We asked at which share of Hf replaced by Zr the formation energy of Hf3N4 (I-43d) reaches -1.683 eV/atom, to within 0.003 eV/atom, and answered this with PBE calculations in SIESTA. Runs could be performed only at 0, 16.7, 66.7, 83.3 and 100 %.

The search begins at 0 %, with a result of -1.689 eV/atom. Because the first run was made at an extreme setting and its value came out too low, the search can move in one direction only. With 66.7 %, the result is -1.639 eV/atom.

With the target between the values at 0 % and 66.7 %, the next setting is 16.7 %, between the two, giving -1.676 eV/atom. The search ends without a setting that satisfies the tolerance. Although the target of -1.683 eV/atom falls between the results at 0 % and 16.7 %, both miss it by more than the tolerance. The nearer result is that of 0 %, at -1.689 eV/atom, and interpolating linearly gives about 8 %.